### Screening crystals that contain zirconium for a given elastic constant C11

Among 14 crystals that contain zirconium, we look for one with an elastic constant C11 of 156 GPa, within 20 GPa. Each candidate is calculated in turn with PBEsol in the unnamed plane-wave code.

Known from earlier work, the volume per atom of each candidate is shown below.

```
candidate    structure  volume per atom (Å³)
ZrNbMoC2           R3m                  13.0
Zr2AlC        P6_3/mmc                  17.0
Zr2Hf2O         P4/mmm                  17.9
ZrTiSnPbO6         R3m                  13.3
ZrAg            P4/nmm                  19.4
ZrTiSi             R3m                  19.0
Zr2TaWN2          P4mm                  14.4
Zr6AlSnC2        Fm-3m                  18.2
ZrHf2TiC2N2     P4/mmm                  11.5
Zr2AlSb3         P-4m2                  22.0
ZrHfSiGeO8         I-4                  10.0
ZrHfNb2N4        I-4m2                  11.0
Zr2TiSi2        P4/mbm                  17.2
K2ZrSb2S6          P-3                  26.5
```

Among crystals that contain zirconium, a larger volume per atom has mostly gone with a lower elastic constant C11 in earlier results, and the search uses this.

We begin with Zr6AlSnC2. Its elastic constant C11 comes out as 245 GPa. To lower the result, we choose ZrAg, whose volume per atom of 19.4 Å³ is larger. The calculation gives 164 GPa. This result lies within the tolerance, which identifies the crystal being searched for.